We search 10 films with (10-10) faces for an ionisation energy of 4.9 eV, allowing 0.1 eV. The ionisation energy of each candidate is computed separately with PBE+D3(BJ) in GPAW. All crystals entered the calculations in structures previously relaxed with PBEsol. For each candidate, the band gap is known from earlier calculations and is shown below.

```
candidate       crystal structure                     film  band gap (eV)
ZnO(10-10)               wurtzite                   11.2 Å           0.91
MgSe(10-10)              wurtzite                   14.6 Å           2.64
HgTe(10-10)                P3_121                   14.3 Å           0.35
GaP(10-10)               wurtzite                   13.3 Å           1.39
GaSb(10-10)              wurtzite                    3.7 Å           1.22
Mg4CdO5(10-10)                  –  14 Å, Cd at the surface           1.53
ZnS(10-10)               wurtzite                    6.6 Å           2.43
BP(10-10)                wurtzite                    8.3 Å           0.68
Cd4Se3S(10-10)                  –   15 Å, S at the surface           1.18
MgO(10-10)                      –  14 Å, Mg at the surface           2.94
```

Among films with (10-10) faces, a larger band gap has mostly gone with a higher ionisation energy in earlier results, and the search uses this as a guide.

The first result, for Cd4Se3S(10-10), is 5.8 eV. To bring the value down, the next candidate has a smaller band gap. This is BP(10-10) at 0.68 eV, giving 5.1 eV. Linear estimate from the last two results: a band gap of about 0.54 eV. The nearest remaining candidate, HgTe(10-10) at 0.35 eV, gives 4.8 eV. That meets the target of 4.9 eV within the tolerance. The search ends here, after three runs.